Target: a band gap of 3.829 eV ± 0.080 eV for ZrO2 (P4_2/nmc). Setting varied: share of Zr replaced by Ti. Method: r2SCAN in the unnamed code. Runs are available only at 0, 25, 50, 75 and 100 %.

The search starts at 0 %, where the value is 4.599 eV.

The starting run, at the edge of the range, returned a value above the target. This leaves settings on a single side. The run with 25 % follows and yields 3.882 eV.

The value falls inside the tolerance, and the search ends here.